Search over strain along [010] under uniaxial stress for a target volume per atom in MgZn3S4 (Pm)

The question for this part of the work was at what strain along [010] under uniaxial stress the volume per atom of MgZn3S4 (Pm) comes to 20.23 Å³, within 0.02 Å³. We answered it with PBEsol calculations in VASP. The set of settings we were able to run comprises -2.4, -1.2, 0, +1.2 and +2.4 % and nothing else.

The search opened with a run at 0 %, which gave 20.04 Å³. The value obtained so far was too low, and since stretching a crystal usually gives it more volume, the search moved to +2.4 %, which gave 20.22 Å³. Since this is within the tolerance, the search was complete.